This section describes a search for the strain along [010] under uniaxial stress that brings the uniaxial stress of MoO3 (Cmcm) to -0.23 GPa, with a tolerance of 0.04 GPa. All runs use r2SCAN+rVV10 in VASP 6.6.1. Only the settings -1, -0.5, +0.5 and +1 % are available for runs.

The first run is made at +1 % and gives 0.35 GPa.

Because more stretching needs more tensile stress and the current value is too high, -0.5 % is chosen for the next run. It yields -0.22 GPa.

The search therefore ends, the target of -0.23 GPa having been reached within the tolerance after two runs.